## The mean nearest-neighbour distance of WMoSeS3 (single layer) as a function of strain along the line at right angles to a shortest lattice vector under uniaxial stress, and where it meets the target

At what strain along the line at right angles to a shortest lattice vector under uniaxial stress does the mean nearest-neighbour distance of WMoSeS3 (single layer) come to 2.429 Å, within 0.001 Å? Calculations with r2SCAN in VASP will settle this. The calculations are limited to a fixed set of settings, namely -1.6, -0.8, 0, +0.8 and +1.6 %, and no values in between are available.

Starting at 0 %, we find 2.423 Å. The value so far is too low. Since stretching a crystal usually moves its atoms apart, the next setting should lie on the side this indicates, and so we take +0.8 %, which gives 2.426 Å. A linear estimate from the last two runs puts the target at roughly +1.60 %. The nearest setting is +1.6 %, which gives 2.429 Å. That meets the tolerance, and we can stop after three runs.